## Exercise: tuning the lattice parameter a of LuYSi2O7 (C2) through the pressure

Our target is a lattice parameter a of 6.7953 Å for LuYSi2O7 (C2), with a tolerance of 0.0030 Å. The quantity to vary is the pressure. Calculations are done with PET-OMat-S in UPET. Runs are possible only at the settings 0, 1.5, 3, 4.5 and 6 GPa.

At 0 GPa, the calculation gives 6.8481 Å.
The value so far is too high. We know that pressure usually shortens the lattice parameters. This tells us which side to search. The next setting is 1.5 GPa, and it gives 6.8331 Å.
We keep going in the same direction, to 3 GPa. The value there is 6.8194 Å.
We draw a straight line through the last two results. It meets the target near 5.6 GPa. We run at 6 GPa, the closest setting, and get 6.7963 Å.
The value matches the target within the tolerance. The search is complete after four runs.